The search covers 10 crystals of two elements. Target: a band gap of 2.26 eV, within 0.10 eV. Each run is one GLLB-SC calculation in GPAW for one candidate. Geometry: relaxed with PBEsol before the calculations shown here. The table below gives the mean atomic mass of all candidates. These values are known beforehand.

| candidate | structure | mean atomic mass (u) |
|---|---|---|
| NaSi | C2/c | 26 |
| ZrSe2 | Pca2_1 | 83 |
| B6P | R-3m | 14 |
| OsAs2 | Pnnm | 113 |
| SnO2 | P4_2/nmc | 50 |
| Ba2S3 | I4_1md | 74 |
| ScN | P6_3/mmc | 29 |
| In2O3 | R-3 | 56 |
| Al2O3 | R-3c | 20 |
| Ga2Se3 | P6_122 | 75 |

Among crystals of two elements, earlier results link mean atomic mass and band gap: those with a higher mean atomic mass mostly have a smaller band gap. This helps us pick.

For Ba2S3, the first candidate, the band gap is 3.12 eV.

The result is above the target. Next: a crystal with a higher mean atomic mass, namely ZrSe2 (83 u). Result: 1.23 eV.

A straight line through the last two results reaches the target at a mean atomic mass near 78 u. The closest candidate still left is Ga2Se3 (75 u), which gives 2.23 eV.

So the search ends with this crystal, close enough to 2.26 eV.